The question here is which of 10 crystals that contain cadmium has a density of 6.30 g/cm³, within 0.10 g/cm³. The density is calculated one candidate at a time with PET-OMat-S in UPET 0.3.1. Each candidate's mean atomic mass is known in advance and appears in the table below.

```
candidate             mean atomic mass (u)
MgZnCd2S4 (Pm)                          55
Zn2CdHgSe4 (P3m1)                       95
CaCdCu4Sn2S8 (P-42m)                    56
ZnCdCu4Pb2Te8 (Amm2)                   117
Ca3Cd (Fm-3m)                           58
Mg2CdO3 (P3m1)                          35
Al4CdAs4Te (R3m)                        65
ZnCdHgSe3 (P3m1)                       103
CdHgTeS (R3m)                          118
CdSO4 (Pmn2_1)                          35
```

Previous results for crystals that contain cadmium indicate that the density is mostly higher where the mean atomic mass is higher. This relation guided the search.

The first candidate is MgZnCd2S4, and its density comes out as 3.85 g/cm³. The result lies below the target, so CdHgTeS is tried next, as its mean atomic mass is higher (118 u). It gives 6.24 g/cm³. This result is close enough to the target of 6.30 g/cm³, so the search ends with this crystal after two runs.